Which of these 10 films with (11-20) faces reaches an ionisation energy of 6.14 eV? A miss of up to 0.05 eV is allowed. We compute the ionisation energy of one candidate after another, using RPBE in GPAW 26.7.0. Before these calculations, each crystal structure had been relaxed with PBEsol.

The table shows the band gap for every candidate, taken from earlier calculations.

| candidate | crystal structure | film | band gap (eV) |
|---|---|---|---|
| B2SbAs(11-20) | R3m | 7.1 Å | 0.4 |
| Zn3Te2Se(11-20) | P3m1 | 8.4 Å | 1.9 |
| TiSiC2(11-20) | P3m1 | 6.5 Å | 0.9 |
| TaSi3C4(11-20) | P3m1 | 6.3 Å | 0.5 |
| Al5Ga3In2N10(11-20) | – | 8 Å, In at the surface | 1.4 |
| LiTaO3(11-20) | R3c | 5.1 Å | 3.8 |
| ScInN2(11-20) | – | 7 Å, Sc at the surface | 1.4 |
| GaBP2(11-20) | P3m1 | 7.0 Å | 1.0 |
| Ga2Te3(11-20) | R-3m | 4.1 Å | 1.1 |
| GaAlP2(11-20) | R3m | 3.9 Å | 2.1 |

Earlier results for films with (11-20) faces show a pattern. Those with a larger band gap mostly have a higher ionisation energy. This guides our choice.

Our first choice is Zn3Te2Se(11-20). The calculation gives 5.22 eV. The value falls short. We choose LiTaO3(11-20) next, since its band gap, 3.8 eV, is larger. It gives 6.14 eV. That matches 6.14 eV. The search ends after two runs.